**Selecting from crystals that contain nitrogen by their band gaps**

This section searches 13 crystals that contain nitrogen for one with a band gap of 2.877 eV, to within 0.200 eV. Candidates are calculated one at a time with optB88-vdW in SIESTA 5.4.2. Before these calculations, the structures were relaxed with a different method, PBE. The known values of the mean atomic mass for the candidates are collected in the following table.

| candidate | mean atomic mass (u) |
|---|---|
| Si2GeSn3N8 (Pm) | 42.6 |
| HfMoCN (R3m) | 75.1 |
| MgHfN2 (I-42d) | 57.7 |
| Lu2PN (P4/mmm) | 98.7 |
| Sc4AlN5 (C2/m) | 27.7 |
| Hf5C2N3 (R-3m) | 95.8 |
| MgSiN2 (Pna2_1) | 20.1 |
| Ti6CN5 (C2/m) | 30.8 |
| InN (wurtzite) | 64.4 |
| AlGa2BN4 (Pm) | 29.2 |
| ScAl2Ga3N6 (Cm) | 32.7 |
| Zr3BiN (Cmcm) | 99.3 |
| Si2CN4 (Aea2) | 17.7 |

Among crystals that contain nitrogen, earlier results show that those with a higher mean atomic mass mostly have a smaller band gap. This trend guided the choice of candidates.

Starting with Si2GeSn3N8, the calculated band gap is 1.095 eV. Since the result lies below the target, the next candidate should have a lower mean atomic mass. This is Si2CN4, with 17.7 u, and its calculation gives 4.307 eV. The last two results define a straight line that reaches the target at a mean atomic mass of about 28.8 u. Of the candidates not yet calculated, AlGa2BN4 (29.2 u) is closest, and its result is 2.936 eV. With 2.936 eV, AlGa2BN4 meets the target of 2.877 eV, and the search ends after three runs.